We calculate the density of LiRh (WC type) with r2SCAN in VASP 6.6.1 at several values of the biaxial strain in the (0001) plane until it equals 7.34 g/cm³ within 0.02 g/cm³. The calculations can be run at -3, -2, -1 and 0 % and at no other setting.

Start at 0 %, which gives 6.97 g/cm³. Stretching a crystal usually lowers its density. With the value too low, the search moves to -2 %, which gives 7.22 g/cm³. A linear estimate puts the target at about -3.0 %, so -3 % is next and gives 7.34 g/cm³. The result is close enough to 7.34 g/cm³, so the search is complete after three runs.